For Al3CuPt (P3m1), the biaxial strain in the (0001) plane giving a density of 7.42 g/cm³ within 0.02 g/cm³ is located by calculations with r2SCAN in the unnamed plane-wave code. Runs can be performed at -1, 0, +1 and +2 %, and at no other setting.

The search starts at 0 %, with a result of 7.32 g/cm³.
It is known that stretching a crystal usually lowers its density. As the value was too low, the search moved to -1 %, and the result was 7.43 g/cm³.
The deviation from the target is within the tolerance. The search therefore ends.
Interpolation between the runs gives about -0.91 % as the setting for exactly 7.42 g/cm³.